At which share of Cl replaced by I does the Young's modulus of KCl (rock salt) reach 19.1 GPa, within 0.5 GPa? I answer this question with PET-OMAD-S calculations in UPET 0.3.1. I can only run the calculation at the following settings: 0, 25, 50, 75 and 100 %.

At 25 % the calculation gives 21.6 GPa. The value so far is too high, but I do not yet know which way to go. A second run at 75 % gives 16.7 GPa. Fitting a straight line through the two latest runs, I estimate 51 %. At 50 %, the closest setting available, the value is 19.0 GPa. The result is close enough to the target, so I end the search after three runs.

The following table gives all of these runs in the order in which I made them.

| share replaced (%) | Young's modulus (GPa) |
|---|---|
| 25 | 21.6 |
| 75 | 16.7 |
| 50 | 19.0 |